### Ta6SiGe (Pm-3): control of the volume per atom by variation of the biaxial strain in the (001) plane

For Ta6SiGe (Pm-3), the biaxial strain in the (001) plane is sought at which a volume per atom of 16.13 Å³ is obtained, with a tolerance of 0.04 Å³. All runs were carried out with PBEsol in VASP 6.6.1. Only the settings -2, -1, 0, +1 and +2 % could be sampled in the runs.

The first calculation, at 0 %, gives 16.55 Å³.
The last value was found to be too high. This points to the side of -2 %, because stretching a crystal usually gives it more volume, and a value of 16.14 Å³ was obtained with that setting.
Since the deviation from 16.13 Å³ is within the tolerance, this setting was accepted and the search was terminated after two runs.